Using HSE06 in the unnamed code, we calculate the band gap of 14 crystals that contain hafnium one by one until one comes within 0.200 eV of 3.798 eV. All geometries were relaxed with r2SCAN beforehand.

For each candidate the mean atomic mass is already available:

| candidate | mean atomic mass (u) |
|---|---|
| KScHf2O6 (Amm2) | 53.7 |
| Hf2GeN4 (P-3m1) | 69.4 |
| HfZn3AlGa2 (C2/c) | 77.3 |
| Zr2HfTiO8 (P2/m) | 44.7 |
| HfZnCu2S4 (I-42m) | 62.4 |
| KHf2FeO6 (Amm2) | 54.8 |
| HfSnTe4 (Imma) | 134.6 |
| HfTaV2Ge2 (P4mm) | 101.1 |
| HfPd3 (Cu3Au type) | 124.4 |
| ScHf5 (P-62m) | 156.2 |
| KLaHf2O6 (Amm2) | 63.1 |
| Hf2InPt2Sb (I-42d) | 164.0 |
| HfO2 (Pca2_1) | 70.2 |
| BaSrHfTiO6 (Pmmm) | 54.7 |

To choose among the candidates, we lean on earlier results for crystals that contain hafnium. In those, a higher mean atomic mass mostly came with a smaller band gap. We start with Hf2InPt2Sb, which gives 1.181 eV. The result is below the target, so we move to a lower mean atomic mass and try HfPd3, at 124.4 u. It gives 0.000 eV. HfPd3 does not follow the rule of thumb: its result moved away from the target. So the mean atomic mass is not everything, and we continue. To bring the value up, we choose a crystal with a lower mean atomic mass, namely KHf2FeO6 (54.8 u). The result is 2.766 eV. Too low, so the next candidate should have a lower mean atomic mass. We take KScHf2O6 (53.7 u) and get 5.217 eV. The result is above the target, so we move to a higher mean atomic mass and try BaSrHfTiO6, at 54.7 u. It gives 3.900 eV. BaSrHfTiO6 meets the target with 3.900 eV, close enough to 3.798 eV. That took five runs.